The formation energy of crystals that contain lithium and a search for a target value

Which of 10 crystals that contain lithium has a formation energy of -2.7304 eV/atom, within 0.0800 eV/atom? We calculate the formation energy with MACE-MPA-0 in MACE, one candidate at a time. The table below lists the volume per atom for every candidate, taken from earlier calculations.

```
candidate    structure  volume per atom (Å³)
Li2NbAgO4        P-6m2                 13.27
LiNbO3            C2/c                 12.61
Na3LiAl4O8          C2                 12.57
Li5NCl2           R-3m                 13.56
Li3Ag2BrCl4        R3m                 24.90
LiCuO             Cmme                 12.99
Li4ZrO4           Cmcm                 11.19
LiSc2Pt        Heusler                 18.15
Li4ZrTiO6           C2                  9.70
Li3Ag3AsN         P3m1                 15.50
```

Earlier results for crystals that contain lithium show that those with a larger volume per atom mostly have a higher formation energy. We use this to guide the choice.

We start with LiCuO. The result is -1.1410 eV/atom. This is too high, so we go to a crystal with a smaller volume per atom. That is Li4ZrTiO6, with 9.70 Å³. Its result is -2.7900 eV/atom. It meets the target within the tolerance. We have found our crystal.